## Which of the crystals that contain fluorine comes closest to the wanted longitudinal speed of sound

The search concerns 13 crystals that contain fluorine. The aim is to find one with a longitudinal speed of sound of 4.765 km/s ± 0.100 km/s, calculating the candidates one at a time with MACE-MPA-0 in MACE.

The mean nearest-neighbour distance of each candidate is known from earlier calculations and is listed below.

| candidate | mean nearest-neighbour distance (Å) |
|---|---|
| BaF2 (fluorite) | 2.73 |
| MgMn3F8 (Immm) | 2.09 |
| Sr2MnAlO5F (Pmmm) | 2.07 |
| RbMnF3 (cubic perovskite) | 2.34 |
| Cs2TlMoF6 (Fm-3m) | 2.44 |
| MnNiF6 (R-3) | 1.86 |
| Cs2NaMoF6 (Fm-3m) | 2.37 |
| CsMnF3 (cubic perovskite) | 2.39 |
| RbF (P6_3/mmc) | 2.74 |
| K2PdF4 (I4/mmm) | 2.29 |
| Na4Cl3F (Pm-3m) | 2.78 |
| RbVF3 (cubic perovskite) | 2.31 |
| NaMnF3 (cubic perovskite) | 2.28 |

For crystals that contain fluorine, earlier results indicate that the longitudinal speed of sound is mostly lower where the mean nearest-neighbour distance is larger. This serves as a guide. The calculation for Na4Cl3F, the first candidate, yields 4.564 km/s. The result falls short of the target. The next candidate should have a smaller mean nearest-neighbour distance, and BaF2, at 2.73 Å, is chosen. It yields 4.297 km/s. The rule of thumb fails for BaF2, whose result moved away from the target. The mean nearest-neighbour distance is therefore only a partial guide, and the search continues. A value below the target calls for a smaller mean nearest-neighbour distance. The choice is CsMnF3, whose mean nearest-neighbour distance is 2.39 Å, and its result is 4.475 km/s. Since the value is too low, the search moves to a smaller mean nearest-neighbour distance. RbVF3, with 2.31 Å, gives 5.392 km/s. Joining the last two results by a straight line gives a mean nearest-neighbour distance of about 2.36 Å for the target. Cs2NaMoF6, whose mean nearest-neighbour distance is 2.37 Å, is the nearest remaining choice and gives 3.831 km/s. A straight line through the last two results puts the target at a mean nearest-neighbour distance of about 2.33 Å. Of the remaining candidates, RbMnF3 is nearest, with 2.34 Å. It gives 4.861 km/s. This is the crystal sought. The search ends after six runs.